**Finding the biaxial strain in the (10-10) plane that gives Ta2NbN3 (P-6) the wanted strain normal to the plane**

The question addressed here is at which biaxial strain in the (10-10) plane the strain normal to the plane of Ta2NbN3 (P-6) reaches 0.630 %, within 0.100 %, and calculations with CP2K 2026.2 at the PBE level are used to answer it. Only the settings -2, -1, +1 and +2 % are accessible to the calculations, which restricts the comparison to these points.

A calculation at +2 % provides the starting value of −1.282 %. The result so far was too low, and since a crystal that is stretched in a plane usually gets thinner across it, the next run used −1 %, which gave 0.693 %.

The result is therefore close enough to the target, and the search concluded after two runs. Interpolated between the runs, the setting for a value of precisely 0.630 % is about −0.90 %.